The aim is to find the share of Sb replaced by As for which GaAlSb2 (P-4m2) has a lattice parameter c of 5.89 Å, to within 0.02 Å. Calculations with PET-MAD-S 1.6, carried out in UPET, serve this purpose. Calculations can be performed only at the following settings: 0, 25, 50, 75 and 100 %.

An initial calculation at 100 % yields 5.67 Å.

The search began at the edge of the range of settings, where the computed value proved too low. All remaining candidates lie on a single side, and among them 75 % is examined next, with a result of 5.79 Å.

A linear estimate based on the last two results places the target near 54 %. The run is therefore made at 50 %, the closest available setting, and yields 5.89 Å.

This value lies within the tolerance, and the search concludes.

The following table summarizes all runs in the order in which they were performed.

| share replaced (%) | c (Å) |
|---|---|
| 100 | 5.67 |
| 75 | 5.79 |
| 50 | 5.89 |